This exercise finds the pressure giving Mg2Sn (antifluorite) a mean nearest-neighbour distance of 2.886 Å, within 0.002 Å. All runs are PET-OMAD-S calculations in UPET. The choice of settings is limited to 0, 0.5, 1 and 1.5 GPa.

The search begins at 0 GPa, with a result of 2.917 Å. The value so far is too high. Since pressure usually brings the atoms closer together, the next run uses 0.5 GPa. It gives 2.907 Å. A straight line through the last two runs reaches the target at about 1.55 GPa. The nearest available setting is 1.5 GPa, which gives 2.886 Å. This meets the target of 2.886 Å within the tolerance, and the search stops.